### Which of the crystals of space group R3m that contain arsenic reaches a wanted minimum optical phonon frequency

I look among 11 crystals of space group R3m that contain arsenic for one with a minimum optical phonon frequency of 31.55 cm⁻¹ within 2.00 cm⁻¹, calculating each candidate in turn with r2SCAN in the unnamed plane-wave code.

Earlier calculations provide the mean nearest-neighbour distance for each candidate, as follows.

| candidate | mean nearest-neighbour distance (Å) |
|---|---|
| Tl3AsSe3 | 2.7315 |
| In7Sb2As4P | 2.6534 |
| AlIn4Sb3As2 | 2.6785 |
| InBAs2 | 2.2306 |
| In5SbAsP3 | 2.5982 |
| Ga7As6P | 2.4313 |
| Ga7Sb3As4 | 2.5025 |
| GaIn4AsP4 | 2.5073 |
| ZnTlAsSe | 2.5189 |
| Al2AsP | 2.3947 |
| Al4SbAs2P | 2.4544 |

Earlier results for crystals of space group R3m that contain arsenic show that those with a larger mean nearest-neighbour distance mostly have a lower minimum optical phonon frequency. I used this to choose among the candidates. Starting with InBAs2, I obtain a minimum optical phonon frequency of 64.21 cm⁻¹. The result is too high. I move to a larger mean nearest-neighbour distance and try Ga7As6P (2.4313 Å), which gives 37.37 cm⁻¹. Drawing a straight line through the last two results, I expect the target at a mean nearest-neighbour distance of about 2.4748 Å. Al4SbAs2P, with 2.4544 Å, is nearest and gives 52.74 cm⁻¹. Contrary to the rule of thumb, Al4SbAs2P took the value further from the target. The mean nearest-neighbour distance clearly does not decide everything, and I go on. Since the value is above the target, I choose In7Sb2As4P, whose mean nearest-neighbour distance is larger at 2.6534 Å. Its result is 22.87 cm⁻¹. A linear estimate gives a mean nearest-neighbour distance of about 2.5956 Å. The nearest remaining candidate is In5SbAsP3 with 2.5982 Å, and its result is 30.16 cm⁻¹. It matches the target of 31.55 cm⁻¹, so the search ends with this crystal.